Target: a mean nearest-neighbour distance of 2.464 Å for Ga2In2SeS3 (P3m1), within 0.001 Å. Setting: biaxial strain in the (0001) plane. Method: PET-MAD-S 1.6+D3(BJ) in UPET 0.3.1. Calculations are available only at 0, +0.5, +1 and +1.5 %.

We start at +1 %. This gives 2.474 Å.

The value so far is too high. Since stretching a crystal usually moves its atoms apart, the next run uses 0 %. It gives 2.464 Å.

The tolerance is met, and the search ends here.